**Mean nearest-neighbour distance of BiVO4 (I4_1/amd) as a function of biaxial strain in the (001) plane**

Target: mean nearest-neighbour distance of BiVO4 (I4_1/amd) equal to 1.843 Å ± 0.002 Å, varying the biaxial strain in the (001) plane. Method: PET-OMat-S, run in UPET 0.3.1. The set of permitted settings is restricted to -2.4, -1.2, 0, +1.2 and +2.4 %.

A first calculation at +1.2 % returns 1.866 Å. It is known that stretching a crystal usually moves its atoms apart. With the present value too high, the next run uses −1.2 % and gives 1.850 Å.

A straight line through the two most recent runs puts the target at roughly −2.3 %. The next run uses −2.4 %, the closest possible setting, and yields 1.842 Å. With this result the target of 1.843 Å is reached within the tolerance, and the search stops.